# A search over crystals of space group Fmm2 for a chosen maximum zone-centre phonon frequency without LO shift

Here the question is which crystal among 14 crystals of space group Fmm2 reaches a maximum zone-centre phonon frequency without LO shift of 492 cm⁻¹, within 10 cm⁻¹. We calculate the maximum zone-centre phonon frequency without LO shift candidate by candidate with MACE-MPA-0 in MACE.

For every candidate the mean nearest-neighbour distance is known from earlier calculations, and the table below summarises these values.

| candidate | mean nearest-neighbour distance (Å) |
|---|---|
| MnFe4Co2 | 2.45 |
| Ta5V3N8 | 2.15 |
| V3MoSi2 | 2.45 |
| Nb2WMo2 | 2.74 |
| W5Si9Ge | 2.61 |
| TiTaAl9W | 2.64 |
| Mo10Si3Ge3 | 2.53 |
| W3SiGe5 | 2.65 |
| Fe3NiB2 | 2.15 |
| WSiGe | 2.62 |
| La3Eu3Ga2O10 | 2.14 |
| CoNi3B2 | 2.12 |
| Cs2Tl2Br3Cl3 | 2.98 |
| CdRh2Pb3 | 2.88 |

For crystals of space group Fmm2, earlier results suggest that a larger mean nearest-neighbour distance mostly goes with a lower maximum zone-centre phonon frequency without LO shift. This trend helps us decide which candidate to try next.

As a first candidate we take CdRh2Pb3, which gives 137 cm⁻¹. Since we are below the target, the next candidate should have a smaller mean nearest-neighbour distance. We choose CoNi3B2, whose mean nearest-neighbour distance is 2.12 Å, and get 487 cm⁻¹. The search among the crystals is complete, since this one meets the target of 492 cm⁻¹.